# Searching sheets that contain tin for a target electron affinity

Among 12 sheets that contain tin, one with an electron affinity of 3.184 eV (tolerance 0.100 eV) is wanted. Candidates are calculated singly with r2SCAN+rVV10 in VASP. Structure relaxation was done earlier, with PBE+D3(BJ).

Known values of band gap from earlier calculations are collected here for all candidates.

```
candidate          form  band gap (eV)
SnO            3 layers          1.955
SnPbI6         2 layers          0.925
HfSn2S6    single layer          1.353
ZrSnS4         2 layers          0.488
TiSn3Se8       2 layers          0.368
GeSn3Se8   single layer          0.634
SiSn3S8        2 layers          1.505
HfSn3Se8       3 layers          0.528
GeSn2Se6   single layer          0.596
SnPbO2         2 layers          1.452
MgSn2O3        2 layers          1.585
HfSn2Se6       2 layers          0.546
```

Previous results for sheets that contain tin show band gap and electron affinity moving in opposite directions in most cases, with a larger band gap usually paired with a smaller electron affinity. This guides the selection.

For HfSn3Se8, the first candidate, the calculated electron affinity is 5.775 eV. Too high. The next candidate, MgSn2O3, has a larger band gap of 1.585 eV and gives 3.242 eV. It is the crystal that was looked for, found after two runs.